The question is which of 10 crystals that contain magnesium has a band gap of 7.06 eV, within 0.30 eV. The band gap is calculated one candidate at a time with WC in FLEUR. The geometries used here come from an earlier relaxation with PBEsol. For every candidate, the mean atomic mass is known in advance. It is listed below.

```
candidate                  mean atomic mass (u)
Mg4GeSn (P4/mmm)                           48.1
La2Mg5Cd3 (C222)                           73.7
CsMgF3 (cubic perovskite)                  42.8
MgAg2 (Cmcm)                               80.0
MgF2 (rutile)                              20.8
MgPd3 (Cu3Au type)                         85.9
MgHg2SeS2 (P3m1)                           94.8
MgAl4CdO8 (F-43m)                          26.6
Mg3HgSe4 (P-43m)                           73.7
Mg2SeS (R-3m)                              39.9
```

Within crystals that contain magnesium, the mean atomic masses and band gaps from earlier results mostly move in opposite directions. A higher mean atomic mass thus points to a smaller band gap. This guides which candidate is tried next.

1. First, MgHg2SeS2 is calculated. The result is 0.00 eV.
2. Too low, so we move to a lower mean atomic mass. The candidate is MgAl4CdO8, at 26.6 u. The calculation yields 3.56 eV.
3. This is too low. A crystal with a lower mean atomic mass is next: MgF2, with 20.8 u. It gives 6.93 eV.

This matches the target of 7.06 eV within the tolerance. It is the crystal that was sought.